The runs below seek the share of Si replaced by Be at which CoSi (P2_13) has a lattice parameter a of 4.4008 Å, within 0.0040 Å. All of them were carried out with SevenNet-l3i5 in SevenNet. Because runs are possible only at 0, 6.25, 12.5 and 25 %, any setting outside this list lies beyond what the data set can address.

The search begins at 12.5 %, where the result is 4.4091 Å. The result is too high, but one run cannot show which way the setting should change, so the next calculation is done at 25 %. It gives 4.3877 Å. Between the neighbouring settings 12.5 % and 25 % the result passes the target of 4.4008 Å, but neither of them lands within the tolerance, and no setting satisfies the search. The nearest result belongs to 12.5 %, with 4.4091 Å. Interpolating linearly between the two gives an estimate of about 17.3 %.